At what biaxial strain in the (0001) plane does the minimum direct gap of AlGaIn2O6 (P-6m2) come to 2.308 eV, within 0.009 eV? Calculations with PBE+D3 in CP2K 2026.2 will settle this. The geometry of each crystal comes from an earlier relaxation with PBEsol. The calculations are limited to a fixed set of settings, namely -2.25, -1.5, -0.75 and 0 %, and no values in between are available.

A first run at −0.75 % yields 2.243 eV. The value is below the target. With a single point the direction is not yet known, so a second run follows at −2.25 %. It gives 2.369 eV.

From a linear estimate based on the last two runs, the target should lie near −1.52 %. The run at −1.5 %, as close as the settings allow, gives 2.304 eV. This result is within the tolerance, so the search is finished.